For MgI2 (CdI2 type), the aim is to find the number of layers at which the minimum direct gap becomes 4.08 eV, within 0.01 eV. This was done with PBE+D3(BJ), using ABINIT. I should say that runs are possible at 1, 2, 3 and 4 layers and at nothing in between.

I started at 3 layers, which gave 3.90 eV.
That is too low, and from one run alone it isn't clear which way to go, so the second run was at 1 layer. It gave 4.08 eV.
This result is close enough to 4.08 eV, so no further runs are needed. The search took two runs in total.